**Setting the density of states near the Fermi level of Sr2CuI2Cl4 (I4/mmm) through the pressure**

The goal is a density of states near the Fermi level of 0.314 states/eV per atom for Sr2CuI2Cl4 (I4/mmm), within 0.010 states/eV per atom. We look for the pressure that gives it. The runs use r2SCAN+SOC in the unnamed plane-wave code. Before these calculations, the crystal structures had been relaxed. The method for that was r2SCAN. The catch is that runs exist for 0, 1.5, 3 and 4.5 GPa and for nothing in between.

First try: 3 GPa. That gives 0.251 states/eV per atom.

We are below the target. To learn which way to move, we run at 1.5 GPa. The result is 0.309 states/eV per atom. This meets the target 0.314 states/eV per atom within the tolerance. No more runs are needed.